Question: at which biaxial strain in the (001) plane does the in-plane stress of ZnHg3TeSe2S (Pm) reach -0.792 GPa, within 0.200 GPa? The answer is obtained from AM05 calculations in SIESTA 5.4.2. Calculations are available only at -2, -1, +1 and +2 %.

Run 1: +1 %, result 0.782 GPa.
The result is too high. The next setting, -2 %, was taken on the side indicated by the fact that more stretching needs more tensile stress. It gave -1.519 GPa.
The straight line through the previous two results meets the target at roughly -1.1 %, so the next run is at -1 %, the closest setting available. It gives -0.776 GPa.
The target is reached at -1 % (-0.776 GPa) in three runs.